### Search among crystals of four elements for a specified formation energy

Which of 16 crystals of four elements has a formation energy of -3.00 eV/atom, within 0.10 eV/atom, was determined by calculating the formation energy of the candidates one by one with r2SCAN in the unnamed plane-wave code. For each candidate, the volume per atom obtained in earlier calculations is summarized in the table below.

```
candidate           volume per atom (Å³)
Ta3Mo3C4N2 (P2)                    10.69
ScZn2Te3H (P-6m2)                  20.68
LaYGa2O6 (R32)                     11.40
AlGaSbN (P3m1)                     19.06
Ca3Ag3SbP2 (P-62m)                 21.63
AlInSbN (R3m)                      21.59
GaInAsP (Pmc2_1)                   24.15
Mg2TiGeSe6 (R3)                    22.58
Sc3Ga4InO12 (C2/m)                 11.12
HfTiPb2O6 (P4mm)                   13.56
Ba2RuPbO6 (P4/mmm)                 14.76
SrCdPF (P4/nmm)                    20.23
BaCaZr2O6 (Cmmm)                   14.15
Hf3Si4GeO16 (P1)                   17.14
Y2ZnNiO6 (R-3)                     10.69
AlGaInP3 (Cm)                      22.03
```

Candidates were selected with the help of earlier results for crystals of four elements, which show that a larger volume per atom mostly coincides with a higher formation energy.

The search was started with AlGaInP3, giving -0.52 eV/atom.

Since the value exceeded the target, LaYGa2O6, with a smaller volume per atom of 11.40 Å³, was calculated next, yielding -2.94 eV/atom.

Since this result lies within the tolerance, the search was concluded with this crystal.